For TiVO4 (Cmmm), we look for the strain along [010] under uniaxial stress that brings the density of states near the Fermi level to 0.520 states/eV per atom, within 0.005 states/eV per atom. Each setting is calculated with RPBE, using GPAW. Structural relaxation was done first, with PBE, and the calculations here were run on the resulting structures. The available settings are -3, -2, -1 and 0 %. Runs at other values are not possible.

Starting at 0 %, the value comes out as 0.492 states/eV per atom. Next run: -1 %, which gives 0.522 states/eV per atom. It was chosen because the first run used a setting at one end of the range and gave too low a value, so all remaining candidates lie on one side. The result falls within the tolerance. No further runs are needed. An interpolation of the runs gives about -0.93 % for exactly 0.520 states/eV per atom.